**Finding the share of Mo replaced by Fe that gives Mo (bcc) a chosen lattice parameter a**

The share of Mo replaced by Fe is varied until the lattice parameter a of Mo (bcc), calculated with SevenNet-0 in SevenNet 0.13.0, lies within 0.02 Å of 3.18 Å. The choice is limited to 0, 25, 50, 75 and 100 %, since runs are possible only there.

At 100 %, the first run gives 2.85 Å.

Too low at the end of the range: the first run leaves only one side to search. Running 50 % next gives 2.98 Å.

Right direction, not far enough: the next run, at 25 %, gives 3.11 Å.

A linear estimate from the last two runs puts the target near 12 %. The closest available setting is 0 %, which gives 3.17 Å.

That is close enough to 3.18 Å. The search needed four runs in all.